# The maximum zone-centre phonon frequency without LO shift of MoTeS (R3m) as a function of biaxial strain in the (0001) plane

The aim is to find the biaxial strain in the (0001) plane that brings the maximum zone-centre phonon frequency without LO shift of MoTeS (R3m) to 425.52 cm⁻¹, within 1.00 cm⁻¹. Each run is a PBE+D3(BJ) calculation in GPAW 26.7.0. For reference, the available settings are -3, -1.5, 0, +1.5 and +3 %, and no others.

Starting at +3 %, the calculation gives 396.28 cm⁻¹. Since the first run already used the outermost setting and fell short, only one side of the range is left to try. With +1.5 %, the value comes out at 403.92 cm⁻¹.

A linear estimate from the last two runs puts the target near -2.7 %. The closest setting that can be used is -3 %, and it gives 424.86 cm⁻¹. With this, the target of 425.52 cm⁻¹ is reached within the tolerance, and no further runs are needed.